## The maximum zone-centre phonon frequency without LO shift of crystals of two elements: a targeted search

Which of 11 crystals of two elements has a maximum zone-centre phonon frequency without LO shift of 203.12 cm⁻¹, within 10.00 cm⁻¹? The candidates are calculated one by one with PBE in the unnamed plane-wave code. The volume per atom of each candidate is known from earlier calculations and is listed below.

| candidate | structure | volume per atom (Å³) |
|---|---|---|
| Al2Sn | Pnnm | 23.92 |
| InAs | zinc blende | 29.60 |
| Al6Co | C2/m | 14.89 |
| Al2S3 | R-3c | 17.55 |
| NiCu | P4/mmm | 11.34 |
| Ge13Pb3 | P3m1 | 27.27 |
| CaO | rock salt | 14.09 |
| LaHg2 | P6/mmm | 27.02 |
| FePd3 | Pmmm | 14.69 |
| TiO2 | rutile | 10.65 |
| AgO | P4_2/mmc | 15.09 |

Earlier results for crystals of two elements show that those with a larger volume per atom mostly have a lower maximum zone-centre phonon frequency without LO shift. This guides the choice of candidates.

1. For CaO, the first candidate, the calculated maximum zone-centre phonon frequency without LO shift is 255.72 cm⁻¹.
2. This is too high, so a crystal with a larger volume per atom is taken next: AgO, whose volume per atom is 15.09 Å³. It gives 438.33 cm⁻¹.
3. Against the rule of thumb, AgO lies further from the target than the previous candidate. The volume per atom alone therefore does not determine the result, and the search proceeds. Since the value is too high, a candidate with a larger volume per atom follows, namely Al2Sn with 23.92 Å³. The calculation gives 294.81 cm⁻¹.
4. A straight line through the last two results puts the target at a volume per atom of about 29.56 Å³. InAs comes nearest among those left, at 29.60 Å³. It gives 198.62 cm⁻¹.

This crystal is the one looked for, and no further candidates need to be examined.